At what pressure does the minimum direct gap of LiInPI (R3m) reach 1.828 eV, within 0.010 eV? Calculations with GLLB-SC in GPAW answer this. The geometries come from an earlier relaxation with PBEsol. Calculations can be done for 0, 0.5, 1 and 2 GPa and for no other setting.

At 0 GPa, the result is 1.896 eV. The value from the first run is too high. That run used an extreme setting, so every remaining setting lies on one side. We try 1 GPa next and get 1.765 eV. A straight line through the last two runs reaches the target near 0.52 GPa. The nearest available setting is 0.5 GPa, which gives 1.825 eV. The target is 1.828 eV, and this result lies within the tolerance. We stop here.

The table lists all runs in the order they were made.

| pressure (GPa) | minimum direct gap (eV) |
|---|---|
| 0 | 1.896 |
| 1 | 1.765 |
| 0.5 | 1.825 |